The aim is a crystal among 12 crystals that contain strontium whose refractive index is 2.080, within 0.020. The refractive index is obtained with PBE in VASP for one candidate after another. For each candidate, the minimum direct gap is known from earlier calculations:

| candidate | structure | minimum direct gap (eV) |
|---|---|---|
| BaSrSO | R3m | 2.495 |
| BaSrZr2O6 | Amm2 | 3.522 |
| SrLi3ScTe4 | P-43m | 2.023 |
| Sr2CaO3 | P-3m1 | 3.524 |
| Sr2HfTiO6 | Amm2 | 3.158 |
| CsSrI3 | cubic perovskite | 3.847 |
| SrTiO3 | R3m | 2.628 |
| SrC2 | C2/c | 2.619 |
| SrTiO3 | I4/mcm | 1.882 |
| BaSrHf2O6 | Imm2 | 3.875 |
| Sr2HfGeO6 | Fm-3m | 4.191 |
| SrZrO3 | cubic perovskite | 3.624 |

Among crystals that contain strontium, a larger minimum direct gap has mostly gone with a lower refractive index in earlier results. The search uses this to pick the next candidate. The search starts with SrTiO3 (I4/mcm), which gives 2.519. Too high, so the search moves to a larger minimum direct gap. BaSrZr2O6, with 3.522 eV, gives 2.173. By a straight line through the two latest results, the target lies near a minimum direct gap of 3.963 eV. The nearest remaining candidate is BaSrHf2O6, with 3.875 eV, which gives 2.123. The last two results, joined by a straight line, point to a minimum direct gap of about 4.179 eV. Sr2HfGeO6, at 4.191 eV, is the closest left and gives 2.075. The crystal matches the target of 2.080. The search ends after four runs.